### Finding the pressure at which HC2 (P2_1/c) reaches a target volume per atom

At what pressure is the volume per atom of HC2 (P2_1/c) 8.995 Å³, to within 0.070 Å³? We find out with r2SCAN+D3(BJ)-ATM calculations in the unnamed plane-wave code. Runs are possible only at 0, 1, 2 and 3 GPa.

We start at 0 GPa and get 9.580 Å³. With the value too high, the search turns to 2 GPa, because pressure lowers the volume per atom. The run gives 8.560 Å³.

A linear estimate places the target at about 1.1 GPa. Since 1 GPa is the nearest available setting, the next run uses it and gives 8.947 Å³. This meets the target of 8.995 Å³ within the tolerance, and the search stops.